# Search for the pressure that yields a target volume per atom in Ga3B2SbAs3N3 (P31m)

For Ga3B2SbAs3N3 (P31m), the pressure yielding a volume per atom of 14.496 Å³ to within 0.030 Å³ is sought. r2SCAN calculations with VASP 6.6.1 are used for this purpose. No settings other than 0, 1.5, 3 and 4.5 GPa were available for the calculations.

A value of 14.914 Å³ results from the initial calculation at 0 GPa.

The value obtained so far was too high. Since pressure lowers the volume per atom, the search was moved to 3 GPa, where 14.510 Å³ was obtained. This result is within the tolerance, so the search was concluded.